The task is to find, among 12 crystals that contain copper, one with a longitudinal speed of sound of 5.61 km/s, to within 0.08 km/s. Each candidate needs its own PBEsol calculation in GPAW. Previous calculations supply the volume per atom of all candidates, listed below.

\begin{tabular}{lr}
\hline
candidate & volume per atom (Å³) \\
\hline
CoCu3 (Cu3Au type) & 11.203 \\
CuO (P4\_2/mmc) & 10.817 \\
AlInCu2Te4 (I-4) & 28.123 \\
AlCu2Ru (P-3m1) & 12.815 \\
Li3Cu (Cu3Au type) & 15.004 \\
TaCuIr2 (P4/mmm) & 14.205 \\
GaCuSe2 (I-42d) & 21.710 \\
LuYCu2 (Heusler) & 19.380 \\
LuTlCu2 (Heusler) & 17.139 \\
CdCuAgSiSe4 (I-4) & 23.420 \\
Ta2CuW (P4/mmm) & 15.704 \\
CuAgSn (I4/mmm) & 17.830 \\
\hline
\end{tabular}

We pick candidates with a simple rule that holds for crystals that contain copper: a larger volume per atom usually comes with a lower longitudinal speed of sound. First you compute Li3Cu and get 4.36 km/s. Since the value falls short of the target, CuO comes next, with a smaller volume per atom of 10.817 Å³. It gives 5.63 km/s. That matches the target of 5.61 km/s, and the search ends after two runs.